This entry determines the pressure at which AsI3 (R-3) attains a maximum zone-centre phonon frequency without LO shift of 201 cm⁻¹, within a tolerance of 1 cm⁻¹. The calculations use rev-vdW-DF2 and were run in VASP. The available settings are restricted to 0, 1, 2 and 4 GPa, and no intermediate values can be computed.

At 0 GPa, the starting point, the result is 195 cm⁻¹. A value that is too low at the extreme setting used first confines the search to one side. Accordingly, the next run is made at 1 GPa and gives 198 cm⁻¹.

On a linear estimate from the preceding two runs, the target should be met near 2.0 GPa. The next run is at 2 GPa, the nearest setting available, and gives 201 cm⁻¹. This value lies within the tolerance, so no further runs are needed.